For SiGeSn2 (R3m), the question is which pressure yields a maximum zone-centre phonon frequency without LO shift of 400.0 cm⁻¹, within 0.6 cm⁻¹. The answer is sought through GFN1-xTB calculations performed with tblite. The admissible settings are limited to 0, 0.5, 1 and 1.5 GPa.

The run at 0 GPa returns 388.8 cm⁻¹. An extreme setting was used for the first run, and the resulting value fell short of the target. The remaining settings all lie on one side of it. Of these, 1 GPa came next and gave 396.6 cm⁻¹. The straight line through the previous two results meets the target at about 1.44 GPa. Taking the nearest available setting, 1.5 GPa, the value obtained is 400.4 cm⁻¹. This lies within the tolerance, and the search ends here.

The runs described above are collected in the table that follows, ordered as they were performed.

| pressure (GPa) | max. phonon at Γ, no LO shift (cm⁻¹) |
|---|---|
| 0 | 388.8 |
| 1 | 396.6 |
| 1.5 | 400.4 |